Among 9 films with (110) faces, we look for an electron affinity of 3.642 eV, within 0.200 eV. Calculations with HSE06@PBE in GPAW handle one candidate at a time. A separate method, r2SCAN, was used to relax the structures first.

The band gap of every candidate is known from previous calculations. Here they are.

```
candidate      crystal structure              film  band gap (eV)
TaRhO4(110)               I4_1md             9.5 Å           2.18
SrCaOsH6(110)              F-43m             5.2 Å           3.15
Ba2YNbO6(110)              Fm-3m             9.0 Å           3.85
SiO2(110)                 rutile            11.9 Å           6.07
SnO2(110)                 rutile            10.1 Å           2.24
Pb2TeSe(110)                P4mm            12.7 Å           1.22
SiC(110)             zinc blende  15.4 Å, H-capped           2.61
LiCl(110)              rock salt             7.2 Å           6.39
MgTe2(110)                  Pa-3            12.4 Å           1.68
```

For films with (110) faces, the band gap and the electron affinity tend to move in opposite directions. Earlier results show that a larger band gap mostly means a smaller electron affinity. The search follows that hint.

First up is LiCl(110), with a result of 1.408 eV. This is below the target. A candidate with a smaller band gap should help, and Ba2YNbO6(110) has one, at 3.85 eV. Its result is 2.663 eV. Following a straight line through the last two points leads to a band gap of about 1.87 eV. Among the remaining crystals, MgTe2(110) is closest, at 1.68 eV. It yields 3.565 eV. That result is close enough to the target of 3.642 eV. The search ends with this crystal.